Our target is a lattice parameter c of 5.971 Å for Cu2SiP2 (Pmmm), with a tolerance of 0.010 Å. The setting we vary is the pressure, and each run uses r2SCAN in the unnamed code. The available settings are 0, 5, 10 and 20 GPa. Calculations at any other setting cannot be requested.

The first run, at 0 GPa, gives 6.140 Å.

The next run uses 10 GPa. It was chosen because the value so far is too high and because pressure usually shortens the lattice parameters. The result is 5.976 Å. Since this is close enough to 5.971 Å, within the tolerance, no further runs are needed. The search took two runs in total.